The task is to find, among 15 crystals that contain nitrogen, one with a density of 9.4 g/cm³, to within 0.2 g/cm³. Each candidate is calculated separately with PET-OMat-S in UPET.

For all candidates the mean atomic mass is known beforehand. The table below gives it.

| candidate | mean atomic mass (u) |
|---|---|
| Cu2AgN (P4/mmm) | 62 |
| GePbAsN (P3m1) | 92 |
| Mo2N (P-31m) | 69 |
| ZrHfN2 (P4/mmm) | 74 |
| HoN (rock salt) | 89 |
| Hf5SiN8 (F-43m) | 74 |
| Y3Sc2Al3N8 (Cm) | 34 |
| AlWN2 (Cm) | 60 |
| Sc2Al4GaBN8 (I-4m2) | 24 |
| Sc4AlIn2N7 (Imm2) | 38 |
| ZrHf3N4 (I4/mmm) | 85 |
| Zr2TiWN4 (P4/mmm) | 59 |
| Si4GePbN8 (Pm) | 36 |
| Nb4N5 (I4/m) | 49 |
| TiCrWN3 (P-3m1) | 54 |

For crystals that contain nitrogen, previous results suggest a simple guide: where the mean atomic mass is higher, the density is mostly higher as well. The candidates are picked with this in mind.

For Cu2AgN, the first candidate, the calculated density is 6.6 g/cm³. The value is too low. A higher mean atomic mass should help, so HoN (89 u) is next. Its result is 10.3 g/cm³. A linear estimate from the last two results places the target near a mean atomic mass of 82 u. The closest remaining candidate is ZrHf3N4, at 85 u. It gives 12.0 g/cm³. Contrary to the rule of thumb, ZrHf3N4 takes the value further from the target. Clearly the mean atomic mass is not the only factor, and we go on. Since the result lies above the target, we turn to a crystal with a lower mean atomic mass. This is Mo2N, at 69 u, and it gives 9.3 g/cm³. This crystal meets the target of 9.4 g/cm³, and the search stops after four runs.